**Screening crystals that contain silicon for a target entropy at 298 K**

Calculations with PET-OMAD-S in UPET 0.3.1, one candidate at a time, are used to find which of 10 crystals that contain silicon has an entropy at 298 K of 30.42 J/(K·mol of atoms), allowing 0.40 J/(K·mol of atoms). The table below lists the mean atomic mass of each candidate, which is already known.

| candidate | structure | mean atomic mass (u) |
|---|---|---|
| YAl2Si2 | P-3m1 | 40 |
| SrCo2Si2 | I4/mmm | 52 |
| HfNiSi | half-Heusler | 88 |
| Si3Sn | P-4m2 | 51 |
| SiC | Imm2 | 20 |
| YPd2Si2 | I4/mmm | 72 |
| ZrHfCo4Si4 | Cmmm | 62 |
| Pd2Si | antifluorite | 80 |
| CoSi | P2_13 | 44 |
| CaIrSi3 | I4mm | 63 |

In earlier calculations on crystals that contain silicon, a higher mean atomic mass has mostly been accompanied by a higher entropy at 298 K, which gives the search a sensible direction.

First in line is CaIrSi3, with a calculated entropy at 298 K of 27.98 J/(K·mol of atoms). Since the value is below the target, the search moves to a crystal with a higher mean atomic mass, namely YPd2Si2 (72 u), which gives 30.69 J/(K·mol of atoms). With that, the target of 30.42 J/(K·mol of atoms) is met within the tolerance, and the search has found its crystal after two runs.